**Screening point defects in crystals that contain selenium for a chosen change in volume per atom**

This search covers 10 point defects in crystals that contain selenium. The target is a change in volume per atom of 1.750 %, within 0.100 %, and each candidate gets its own r2SCAN+D3(BJ)-ATM run in the unnamed code. Earlier calculations provide the following values of distance to the site's neighbours for the candidates.

```
candidate   crystal structure                      defect  mean distance to neighbours (Å)
Ba3In2SeO5             P4/mmm  Bi-doped, cell of 44 atoms                           3.9039
Li2CdGeSe4              I-42m  In-doped, cell of 40 atoms                           2.6367
GaAgSe2                 I-42d  Al-doped, cell of 40 atoms                           2.3919
In4SeS3                    Pm   N-doped, cell of 32 atoms                           2.1242
Zr3Se4S2                   R3  Sb-doped, cell of 36 atoms                           2.8985
ZrHf3Se3S5                 Cm   V-doped, cell of 24 atoms                           2.4895
Ga2In2Se3S               P3m1                    16.7% As                           2.3651
CdSe                rock salt  Cu-doped, cell of 32 atoms                           2.7034
WSeS                     P3m1  As-doped, cell of 48 atoms                           2.5368
InAg2BSe4                 I-4  Bi-doped, cell of 32 atoms                           2.3692
```

Earlier results for point defects in crystals that contain selenium show that a larger distance to the site's neighbours mostly goes with a larger change in volume per atom. This guides the choice.

For Al-doped GaAgSe2, the first candidate, the change in volume per atom is -0.110 %. Too low. Next is Sb-doped Zr3Se4S2, whose distance to the site's neighbours is larger, at 2.8985 Å. The result is 0.179 %. Since the result is too low, the next candidate has a larger distance to the site's neighbours: Bi-doped Ba3In2SeO5, at 3.9039 Å, giving 1.783 %. That is the crystal we were after. The search ends.